For ZnS (zinc blende), runs with PBE in Quantum ESPRESSO 7.5 were used to locate the thickness of a film with (110) faces that gives a minimum direct gap of 2.40 eV ± 0.02 eV. Before the present calculations, each structure was relaxed with PBEsol. Results exist for the settings 3.8, 7.6, 11.4 and 15.2 Å only. Intermediate settings were not computed.

The first run, at 7.6 Å, gives 2.54 eV. As the result exceeds the target and its dependence is not yet known, a further run is made at 3.8 Å. It gives 2.86 eV. The change went in the wrong direction. The search therefore turns to 15.2 Å, which gives 2.39 eV. This value lies within the tolerance of the target, and the search stops after three runs.